Using the unnamed code at the HSE06 level, we search for the thickness of a film with (11-20) faces that brings the ionisation energy of Mg2CdHgTe4 (P3m1) to 6.06 eV within 0.01 eV. The accessible settings are limited to 4.6, 6.9, 9.2 and 11.4 Å.

We start at 11.4 Å and obtain 5.80 eV. With the first run at an extreme setting falling short of the target, the search continues only toward the remaining side. At 9.2 Å, the value is 5.92 eV. The last step went the right way but not far enough, so 6.9 Å is next. It gives 5.93 eV. Moving further in the same direction, we run at 4.6 Å and obtain 6.06 eV. The result agrees with the target of 6.06 eV within the tolerance, and the search is complete.

The table below collects every run reported here, ordered as carried out.

<table>
<tr><th>thickness (Å)</th><th>ionisation energy (eV)</th></tr>
<tr><td>11.4</td><td>5.80</td></tr>
<tr><td>9.2</td><td>5.92</td></tr>
<tr><td>6.9</td><td>5.93</td></tr>
<tr><td>4.6</td><td>6.06</td></tr>
</table>